The aim is to find the biaxial strain in the (11-20) plane at which Si2C3 (R3m) has a density of 3.297 g/cm³, within 0.008 g/cm³. The runs were made with LDA in CP2K 2026.2. Runs are possible at -3, -2, -1 and 0 %, and not at any setting in between.

A first run is made at -2 %. It gives 3.353 g/cm³.
Here the value is too high, and stretching a crystal usually lowers its density. This points to 0 % as the next setting, which yields 3.245 g/cm³.
Drawing a straight line through the two latest points puts the target at roughly -1.0 %. At -1 %, the nearest available setting, the result is 3.299 g/cm³.
This meets the target of 3.297 g/cm³ within the tolerance, and no further runs are needed.